### Target density for LaYAl2O6 (P4/mmm): a search over pressure

I search for the pressure that brings the density of LaYAl2O6 (P4/mmm) to 6.08 g/cm³ ± 0.01 g/cm³, calculating with MACE-MPA-0 in MACE 0.3.16. The settings I can compute are limited to 0, 2.5, 5 and 7.5 GPa.

I start at 2.5 GPa and obtain 5.94 g/cm³.

My current result is too low, and pressure raises the density. I therefore chose 7.5 GPa and obtained 6.09 g/cm³. The value is close enough to 6.08 g/cm³, so I end the search after two runs.